## Search among crystals of the Cu3Au type for a set shear modulus

Which of these 9 crystals of the Cu3Au type has a shear modulus of 38 GPa, within 3 GPa? We calculate the shear modulus one candidate at a time, using LDA in GPAW 26.7.0. Earlier runs already give the mean nearest-neighbour distance for all candidates. See the table.

```
candidate,mean nearest-neighbour distance (Å)
LaPd3,2.9118
YPd3,2.8390
BaIn3,3.4231
InPt3,2.8000
Mg3Ni,2.8535
AgMo3,2.7691
NiW3,2.7081
Ni3Ru,2.4827
Ni3Sn,2.5691
```

In earlier results for crystals of the Cu3Au type, mean nearest-neighbour distance and shear modulus mostly move in opposite directions. A larger mean nearest-neighbour distance points to a lower shear modulus. The next candidate is picked on that basis. Run 1 is Ni3Sn. The shear modulus comes out at 96 GPa. Too high. Next is a crystal with a larger mean nearest-neighbour distance: Mg3Ni, at 2.8535 Å. It gives 34 GPa. A linear estimate puts the target at about 2.8352 Å in mean nearest-neighbour distance. The nearest candidate left is YPd3, with 2.8390 Å. Result: 66 GPa. The search ends here without a match. The expected mean nearest-neighbour distance lies between 2.8390 Å and 2.8535 Å. This follows from the data collected and the rule used to pick candidates. The untried candidates all lie outside this range. Mg3Ni came closest, with 34 GPa.